This part of the report searches for the strain along [110] under uniaxial stress that gives ZnSe (zinc blende) a band gap of 1.742 eV, within 0.010 eV, based on calculations with r2SCAN in VASP 6.6.1. Only the settings 0, +1.5, +3 and +4.5 % were available for the runs.

The first run, at +1.5 %, gives 1.806 eV. The result is above the target, but with only one run it is not clear in which direction to change the setting, so I ran a second calculation at +3 %, giving 1.741 eV. Since this result lies within the tolerance, the search was complete after two runs. From interpolation between the runs, the setting that gives exactly 1.742 eV is about +2.98 %.